Out of 11 crystals of space group R3m, we wanted the one whose Young's modulus is 143.28 GPa, give or take 4.00 GPa. Each candidate was calculated in turn with PBEsol, using VASP. Earlier calculations give the volume per atom for every candidate, listed here:

| candidate | volume per atom (Å³) |
|---|---|
| Ga2PN | 15.5 |
| ZnBe3SeS3 | 16.1 |
| CsGeCl3 | 29.5 |
| NaSbTeSe | 28.0 |
| Ga5Sb2As2P | 24.5 |
| ZnAlAsS | 21.1 |
| Y2ScGaN4 | 12.3 |
| Al4Sb3As | 27.7 |
| NbCu3SeS3 | 20.4 |
| Al3In2P5 | 22.3 |
| CsKPt4Se6 | 27.0 |

Earlier results for crystals of space group R3m show that those with a larger volume per atom mostly have a lower Young's modulus. That gives a sensible way to choose which candidate to try. The search begins with ZnBe3SeS3. Its Young's modulus is 126.56 GPa. Since the value falls short, the next candidate is Ga2PN, whose volume per atom of 15.5 Å³ is smaller. The result is 145.85 GPa. This is close enough to the target of 143.28 GPa, so the search ends here, after two runs.